### A worked example: pressure and the mean nearest-neighbour distance of CaHfO3 (cubic perovskite)

Here we search for one setting. What pressure brings the mean nearest-neighbour distance of CaHfO3 (cubic perovskite) to 2.197 Å? We accept any result within 0.002 Å. The runs use UPET with PET-OMat-S+D3(BJ). We can only run the calculation at a fixed set of settings. These are 0, 3, 6, 9 and 12 GPa.

Our starting point is 0 GPa. There the value is 2.209 Å. We are too high at the moment. Recall that pressure usually brings the atoms closer together. This points us to 3 GPa, which gives 2.196 Å. The result lies within the tolerance. The search is over after two runs.